Locating a wanted minimum optical phonon frequency among crystals of space group I4mm that contain germanium

The search covers 8 crystals of space group I4mm that contain germanium and seeks a minimum optical phonon frequency of 93.9 cm⁻¹, within 3.0 cm⁻¹, using SevenNet-l3i5 in SevenNet 0.13.0 for one candidate after another.

For each candidate, the volume per atom is already known from earlier calculations:

| candidate | volume per atom (Å³) |
|---|---|
| NiWGe | 14.68 |
| TiWGe | 15.64 |
| SrSc2HfGe2 | 23.60 |
| WSiGe | 14.50 |
| TaNb3Ge4Sb2As2 | 18.43 |
| TaWGe | 16.43 |
| CeNi2SiGe | 16.08 |
| TaNb3In2Ge4Sb2 | 19.36 |

In earlier results for crystals of space group I4mm that contain germanium, the minimum optical phonon frequency is mostly lower when the volume per atom is larger. The candidates are chosen with this in mind.

1. TaNb3In2Ge4Sb2 comes first and gives 20.4 cm⁻¹.
2. The result falls short of the target. The search moves to a smaller volume per atom and takes WSiGe (14.50 Å³), which gives 157.1 cm⁻¹.
3. A linear estimate from the last two results places the target near a volume per atom of 16.75 Å³. The closest candidate left is TaWGe, at 16.43 Å³, which yields 92.0 cm⁻¹.

The crystal therefore fits the target, which ends the search.